Locating the strain along [0001] under uniaxial stress that yields a desired mean nearest-neighbour distance for Li3NbFe3O8 (R-3m)

The aim is a mean nearest-neighbour distance of 2.0627 Å (tolerance 0.0005 Å) for Li3NbFe3O8 (R-3m), to be reached by varying the strain along [0001] under uniaxial stress. Calculations use PET-OMat-S in UPET. No setting other than -1.5, -0.75, 0, +0.75 and +1.5 % can be sampled.

A first calculation at 0 % returns 2.0680 Å. The value obtained so far is too high. It is known that stretching a crystal usually moves its atoms apart, so the search moves to −0.75 % and obtains 2.0655 Å. The last two results, joined by a straight line, meet the target at roughly −1.59 %. At −1.5 %, the nearest setting, the calculation yields 2.0629 Å. This lies within the tolerance, and the search ends after three runs.